I want the strain along [110] under uniaxial stress at which Cu2HgSiTe4 (I-42m) has a volume per atom of 29.656 Å³, to within 0.010 Å³. The runs are PBE calculations in SIESTA. Runs are possible at -0.75, 0, +0.75 and +1.5 % only, so I have to work with those points.

I start at 0 %, which gives 29.754 Å³. The value so far is too high. Since stretching a crystal usually gives it more volume, I moved to −0.75 %, which gives 29.658 Å³. This is close enough to 29.656 Å³, and the search ends.